# Finding the strain along [111] under uniaxial stress that gives CdTe (zinc blende) a chosen volume per atom

We want to find the strain along [111] under uniaxial stress at which the volume per atom of CdTe (zinc blende) comes to 34.50 Å³, to within 0.01 Å³, and use PBEsol calculations in Quantum ESPRESSO for this purpose. It is worth keeping in mind that the runs are limited to a fixed set of settings, namely -0.5, 0, +0.5 and +1 %.

The first run, at 0 %, gives 34.36 Å³. Our current result is too low. We know from physics that stretching a crystal usually gives it more volume. This points to +0.5 % as the next setting, and the calculation gives 34.43 Å³. The linear estimate from the last two runs is about +1.00 %. The nearest available setting is +1 %, and there the value is 34.50 Å³. Since this lies within the tolerance, no further runs are needed. In total the search took three runs.